This section reports on a search among 13 crystals that contain tellurium for one with a minimum direct gap of 0.65 eV, with a tolerance of 0.03 eV. Each candidate is calculated in turn with GLLB-SC in GPAW. Structural relaxation had been carried out in advance with PBE+D3(BJ), and the resulting geometries were used as given. The mean atomic mass of each candidate is already known and is listed in the following table.

| candidate | structure | mean atomic mass (u) |
|---|---|---|
| InTe | P-6m2 | 121 |
| Mo4TeSe6S | Pm | 85 |
| Sb2TeSeS | R3m | 96 |
| GaTeCl | Pnnm | 78 |
| MoTe4Br | P-1 | 114 |
| Mo2TeSe3 | P3m1 | 93 |
| Bi2Te2Se | R-3m | 150 |
| Sb2TeSe2 | R-3m | 106 |
| GaTe | C2/m | 99 |
| W2TeS3 | P3m1 | 99 |
| W4Te3Se5 | P3m1 | 126 |
| Re3Te2Se2Br | P-1 | 131 |
| MoTeSe | P-6m2 | 101 |

Within crystals that contain tellurium, earlier results suggest that the minimum direct gap is mostly smaller where the mean atomic mass is higher. The candidates are chosen with this in mind. The first candidate is Mo4TeSe6S, whose minimum direct gap comes out as 1.33 eV. Because the result is too high, a candidate with a higher mean atomic mass followed, namely MoTeSe with 101 u. The calculated value is 0.82 eV. The last two results, taken on a straight line, point to a mean atomic mass of approximately 106 u. This is best matched among the remaining crystals by Sb2TeSe2, with 106 u. The result was 0.49 eV. The search has concluded without a match. On the basis of the results so far and the rule that guided the search, the wanted crystal should have a mean atomic mass between 101 u and 106 u, but none of the untried candidates falls in that interval. The closest result was that of Sb2TeSe2, at 0.49 eV.